A search among crystals that contain gallium for a given volume per atom

Using r2SCAN in VASP, we calculate the volume per atom of 14 crystals that contain gallium one by one until one reaches 28.422 Å³ within 0.600 Å³. The known mean atomic mass of all candidates appears in the table below.

```
candidate      structure  mean atomic mass (u)
Y2AlGaO6              R3                  37.1
AlGaIn3As3P2          Cm                  72.8
SrGa2           I4_1/amd                  75.7
LuGa5Co           P4/mmm                  83.2
Y2GaInO6           P-6m2                  45.8
Sc2AlGa4InAs8         Pm                  69.4
Al3Ga2Sb4P           R3m                  73.8
AlGaB2N4              Cm                  21.8
AlGa5SbAs5            P2                  72.7
Ga6Sb3As2P          P31m                  80.4
AlGa6InSb6As2       Imm2                  90.0
Ga3As2N           Cmc2_1                  62.2
Al3GaPd4              R3                  72.0
SrTiGaIr           F-43m                  99.4
```

Earlier work on crystals that contain gallium shows the volume per atom mostly rising together with the mean atomic mass, so candidates with a higher mean atomic mass are expected to have a larger volume per atom.

The first candidate is Y2AlGaO6, and its volume per atom comes out as 11.698 Å³.

Since the value lies below the target, we choose a higher mean atomic mass and calculate AlGa6InSb6As2 (90.0 u), which gives 28.230 Å³.

It is the crystal the search is after, so no further candidate is checked.